In this example we search 10 crystals of space group R3m for one with a minimum optical phonon frequency of 21.59 cm⁻¹, within 4.00 cm⁻¹. Each candidate's minimum optical phonon frequency is calculated in turn with LDA in SIESTA. Earlier calculations provide the following values of the volume per atom for the candidates.

```
candidate  volume per atom (Å³)
BiP                       24.48
Zn2SbBr                   27.36
Si6SnPb                   23.36
Zn2BiBr                   28.98
Nb3ReS8                   17.50
GaInTe2                   31.56
Zn2PBr                    22.17
TlBAsP                    19.55
BiSbSe3                   26.84
Zn2AsBr                   23.81
```

In earlier results for crystals of space group R3m, the volume per atom and the minimum optical phonon frequency mostly move in opposite directions, with a larger volume per atom going with a lower minimum optical phonon frequency. This tells us which candidate to pick. We begin with TlBAsP, which gives a minimum optical phonon frequency of 46.32 cm⁻¹. We are above the target, so we go to Zn2PBr, whose volume per atom is larger at 22.17 Å³. This gives 40.08 cm⁻¹. Using a linear estimate from the last two results, the target should lie at a volume per atom of about 29.93 Å³. The nearest candidate left is Zn2BiBr, at 28.98 Å³, which gives 22.94 cm⁻¹. This is within the tolerance, so this crystal is the one we were looking for.